The question is which share of Zn replaced by Cd brings the lattice parameter a of ZnTe (zinc blende) to 6.289 Å within 0.020 Å. It is answered by runs with PBE in the unnamed plane-wave code. The available settings are limited to 0, 25, 50, 75 and 100 %.

The search starts at 75 %. The result is 6.507 Å.

The result lies above the target. The direction is not yet known from a single run. A second run at 25 % gives 6.290 Å. This lies within the tolerance. The search ends after two runs.